We want the biaxial strain in the (100) plane at which Ba2YCu5S6 (C2/m) has a minimum direct gap of 1.131 eV. A deviation of up to 0.005 eV is acceptable. The calculations use PBE in Quantum ESPRESSO. Runs are available only at -1.5, -0.75, 0, +0.75 and +1.5 %.

The search starts at 0 %, which gives 1.110 eV.

We are below the target. To learn the direction, a second run is needed. At -1.5 % it gives 1.053 eV.

Fitting a straight line to the last two runs gives about +0.55 %. So the next run is at +0.75 %. It gives 1.133 eV.

This meets the target within the tolerance. The search took three runs.